For TaC (rock salt), I'm looking for the share of Ta replaced by Mo that gives a mean nearest-neighbour distance of 2.2065 Å ± 0.0030 Å, using r2SCAN in VASP. For this check, the available settings are 0, 25, 50, 75 and 100 %, so the answer has to come from one of those.

The first calculation, at 25 %, gives 2.2221 Å. Above target. To see which way to go, the next run is at 0 %, with 2.2344 Å. A linear estimate gives about 57 %. The closest available setting is 50 %, with 2.2069 Å. That meets the target of 2.2065 Å: 50 % gives 2.2069 Å, after three runs in total.

A summary of each run follows, listed in the order it was done.

| share replaced (%) | mean nearest-neighbour distance (Å) |
|---|---|
| 25 | 2.2221 |
| 0 | 2.2344 |
| 50 | 2.2069 |